Which of 9 crystals of space group P2/m that contain oxygen has a band gap of 5.23 eV, within 0.10 eV? The band gap is calculated with PBE in VASP, one candidate at a time. The geometries come from an earlier relaxation with PBEsol.

The mean atomic mass of each candidate is already known. The table lists it.

| candidate | mean atomic mass (u) |
|---|---|
| TiTa3O8 | 59.9 |
| TiRu3O8 | 39.9 |
| BaSrP4O12 | 30.0 |
| Zr3TiO8 | 37.5 |
| InCu7O4 | 52.0 |
| InAg7O4 | 77.8 |
| Si2GeSnO8 | 31.3 |
| Nb2O5 | 38.0 |
| Hf3SiO8 | 57.6 |

Among crystals of space group P2/m that contain oxygen, earlier results link a higher mean atomic mass to a smaller band gap in most cases. This guides the search. First comes Zr3TiO8. Its result is 2.34 eV. This lies below the target. We therefore try BaSrP4O12, whose mean atomic mass is lower, at 30.0 u. Its result is 5.29 eV. This meets the target of 5.23 eV, so the search ends here.